Screening crystals that contain tungsten for a target density of states near the Fermi level

The task in this entry is to find, among 10 crystals that contain tungsten, one whose density of states near the Fermi level is 0.65 states/eV per atom within 0.03 states/eV per atom. Each candidate is calculated separately with r2SCAN in VASP.

For each candidate, the table gives its volume per atom from earlier calculations.

| candidate | volume per atom (Å³) |
|---|---|
| W3Si4 (I4/mmm) | 13.764 |
| VW2Si6 (Immm) | 13.150 |
| CuIrWMo (Pmm2) | 14.352 |
| RuWSi2 (Heusler) | 13.210 |
| RuW (Imma) | 15.133 |
| WMoC2 (P-6m2) | 10.421 |
| W3Mo4 (C2/m) | 15.816 |
| TiTaW5Mo (R3m) | 16.103 |
| Ta4WN5 (P-6m2) | 10.705 |
| TiW3N2 (Imm2) | 11.996 |

The choice is guided by a trend seen earlier for crystals that contain tungsten. Where the volume per atom is larger, the density of states near the Fermi level is mostly higher as well.

The first candidate is WMoC2, and its density of states near the Fermi level comes out as 0.17 states/eV per atom.

The result stays under the target, so the next candidate should have a larger volume per atom. For CuIrWMo, with 14.352 Å³, I get 0.64 states/eV per atom.

This crystal meets the target of 0.65 states/eV per atom, so the search ends here.